Suppose we want a crystal with a density of states near the Fermi level of 0.92 states/eV per atom, give or take 0.03 states/eV per atom, among 11 crystals that contain titanium. We calculate the density of states near the Fermi level of the candidates one by one with PBEsol, using the unnamed code.

The table below lists the volume per atom for each candidate, taken from earlier calculations.

```
candidate            volume per atom (Å³)
Ti2CdSi (Pmmm)                     15.970
HfTi3Ge2 (I4mm)                    16.517
ZrTi2Cr2N5 (R3m)                    9.468
TiNb2Si2 (P4/mbm)                  15.276
ZrTi4N5 (C2/m)                      9.832
TiAlMoC (P-3m1)                    13.282
TiSi2SnC2 (Imm2)                   14.726
Ti4VC5 (R-3m)                       9.635
TiAl2Rh (P-6m2)                    15.053
Ti2RuC2N (P-3m1)                    9.630
TiZn2 (cubic Laves)                14.445
```

Earlier results for crystals that contain titanium show that those with a larger volume per atom mostly have a higher density of states near the Fermi level. We used this to guide our choice of candidates.

The first candidate is TiZn2, and its density of states near the Fermi level comes out as 0.77 states/eV per atom.

This is too low, so we next take a crystal with a larger volume per atom: Ti2CdSi, whose volume per atom is 15.970 Å³. It gives 0.91 states/eV per atom.

This crystal fulfils the target of 0.92 states/eV per atom. It is the one we were looking for, found after two runs.